Task: find which of 12 crystals of four elements had a volume per atom of 20.599 Å³, within 0.400 Å³. The volume per atom was calculated with r2SCAN+rVV10 in VASP 6.6.1, one candidate at a time.

The mean atomic mass of each candidate was already known:

| candidate | structure | mean atomic mass (u) |
|---|---|---|
| NbWSeS3 | P3m1 | 75 |
| WMoTeSe3 | P3m1 | 107 |
| BaSrTi2O6 | P4mm | 42 |
| Al3SbSeS2 | Cm | 49 |
| TaWSe2S2 | P3m1 | 98 |
| InGe2SbS5 | P3m1 | 60 |
| ReMoTe2S2 | P3m1 | 100 |
| GaTlTeSe | P-6m2 | 120 |
| CaAg2H2Cl2 | P4/mmm | 47 |
| ReW2MoTe8 | Pmm2 | 139 |
| HfPt2SnS8 | P2/m | 79 |
| ScGe2SbTe5 | R3m | 106 |

For crystals of four elements, earlier results showed mean atomic mass and volume per atom rising together: where the mean atomic mass was higher, the volume per atom was mostly larger as well. The candidates were chosen accordingly. A first calculation on ScGe2SbTe5 gave a volume per atom of 29.828 Å³. To bring the value down toward the target, a lower mean atomic mass was tried: CaAg2H2Cl2, at 47 u, which gave 20.626 Å³. The value fell within the tolerance, so the search ended with this crystal.